# Setting the minimum direct gap of MgO (rock salt) through control of thickness of a film with (001) faces

For MgO (rock salt), the thickness of a film with (001) faces is sought at which the minimum direct gap comes to 3.52 eV, with a tolerance of 0.02 eV. Each run uses PBE as implemented in ABINIT 10.8.3. The available runs are restricted to the settings 4.2, 8.5, 12.7 and 17 Å.

At 17 Å, the first run yields 3.64 eV.

Because the initial run was made at the extreme setting and its value was too high, the search could continue in one direction only. At 12.7 Å the value is 3.61 eV.

The last step moved in the right direction but not far enough. The next run, at 4.2 Å, goes further and gives 3.31 eV.

The results at 4.2 Å and 12.7 Å enclose the target. A run at the intermediate setting 8.5 Å gives 3.53 eV.

This meets the target within the tolerance, and the search is concluded.